Candidates from 13 crystals of space group Pmmm that contain oxygen are calculated one by one with PET-OMAD-S in UPET until one has a mean nearest-neighbour distance of 2.4730 Å within 0.0200 Å. The mean atomic mass of each candidate is already known:

```
candidate   mean atomic mass (u)
SrSiGePbO6                    49
BaSrHfSnO6                    62
SnSiO4                        35
Hf3SnO8                       65
W2MoTeO12                     49
TiSi3O8                       22
GeSn3O8                       46
SiGePb2O8                     54
Ba2LaCu3O7                    55
Si3GeO8                       24
HfSi2GeO8                     36
TaNbTl2S5O                    86
HfTiO4                        48
```

Earlier results for crystals of space group Pmmm that contain oxygen show that those with a higher mean atomic mass mostly have a larger mean nearest-neighbour distance, which guides the choice.

1. For the first candidate, SiGePb2O8, the mean nearest-neighbour distance is 1.9365 Å.
2. Being too low, the result calls for a higher mean atomic mass. TaNbTl2S5O, with 86 u, gives 2.4809 Å.

This result is within tolerance of the target, so this is the crystal sought.